**Elastic constant C12 among crystals of space group I4/m**

Among 16 crystals of space group I4/m, one is sought whose elastic constant C12 equals 112.99 GPa, to within 7.00 GPa. Candidates are calculated one after another with PET-OMAD-S, using UPET. The table below lists the mean nearest-neighbour distance of every candidate, taken from earlier calculations.

| candidate | mean nearest-neighbour distance (Å) |
|---|---|
| YAl4N5 | 1.980 |
| Cs5Br4Cl | 3.515 |
| Ta4WC5 | 2.195 |
| Sr2MgWSe6 | 2.636 |
| Tl2TeS4 | 2.591 |
| In2Te5 | 2.858 |
| Sc4AlN5 | 2.155 |
| Sn4S5 | 2.701 |
| Li4WO4 | 1.886 |
| Nb4C5 | 2.156 |
| Mg4Sc | 3.099 |
| CdPb4Te5 | 3.090 |
| Mg5TeS4 | 2.540 |
| HfNb4N5 | 2.168 |
| Ni4W | 2.505 |
| Ni4Mo | 2.504 |

Among crystals of space group I4/m, previous calculations indicate that a larger mean nearest-neighbour distance generally accompanies a lower elastic constant C12. The search is directed accordingly. The first candidate is Nb4C5, and its elastic constant C12 comes out at 102.51 GPa. As the result is too low, Sc4AlN5 is chosen next, its mean nearest-neighbour distance of 2.155 Å being smaller. It produces 113.61 GPa. This crystal is therefore the one sought, and the search concludes.